# Adjusting thickness of a film with (11-20) faces to reach a chosen electron affinity in Cd2PI (P3m1)

The task was to determine at which thickness of a film with (11-20) faces Cd2PI (P3m1) has an electron affinity of 3.40 eV to within 0.03 eV. I answered it with PBEsol runs in GPAW. Calculations can be carried out at 4.3, 6.5, 8.7 and 10.9 Å and at no other setting.

At 8.7 Å, the first result was 3.94 eV. The value is above the target. To find the direction, I tried 10.9 Å, which gave 4.02 eV. Wrong direction. The run at 6.5 Å, on the other side, gave 3.86 eV. The last step went the right way but not far enough, so I ran 4.3 Å next. It gave 3.42 eV. The result lies within the tolerance of the target, so no further runs are needed.